## The band gap of crystals that contain scandium and the search for a target value

To find the crystal among 10 crystals that contain scandium whose band gap is 1.588 eV, within 0.100 eV, the candidates were calculated one by one with FLEUR at the WC level. The geometries were not relaxed as part of these calculations, but had been relaxed beforehand with PBE. For each candidate, the mean atomic mass is already known, as shown in the table below.

```
candidate,structure,mean atomic mass (u)
YScInN3,Cmmm,48.5
ScInN2,P3m1,46.9
ScAlInN3,Cm,38.1
YScIn2N4,Pmm2,52.4
Sc2AlGaO6,R3,28.3
ScAlN2,P3m1,25.0
ScGaN2,P3m1,35.7
YScInN3,Cmcm,48.5
LaScAl2O6,P-3m1,33.4
ScAl2InN4,P3m1,33.7
```

Previous results for crystals that contain scandium reveal a tendency for a higher mean atomic mass to accompany a smaller band gap, and the candidates were chosen with this in mind.

Starting with YScIn2N4, the band gap comes out as 1.250 eV. The value is below the target, so the search moves to a candidate with a lower mean atomic mass. This is YScInN3 (Cmmm), whose mean atomic mass is 48.5 u, and it gives 0.391 eV. This does not fit the rule of thumb, since the result for YScInN3 (Cmmm) is further from the target, which means that more than the mean atomic mass is involved, and the search continues. Because the last result is too low, ScAlInN3 was taken next, as its mean atomic mass of 38.1 u is lower, and the calculation gives 1.672 eV. This is close enough to the target of 1.588 eV, so this crystal is the one that was sought, found after three runs.